Calculations with SevenNet-0 in SevenNet are used to find the biaxial strain in the (001) plane at which the mean nearest-neighbour distance of MnAl2O4 (spinel) comes to 1.9450 Å, within 0.0010 Å. The choice of setting is confined to -2.4, -1.6, -0.8 and 0 %, as runs cannot be performed anywhere else.

A first run was made at 0 %, giving 1.9607 Å. The value obtained so far is too high. Since stretching a crystal usually moves its atoms apart, the next run is made with −1.6 %, which gives 1.9456 Å. As the target is reached within the tolerance, the search is stopped. Two runs were made in all.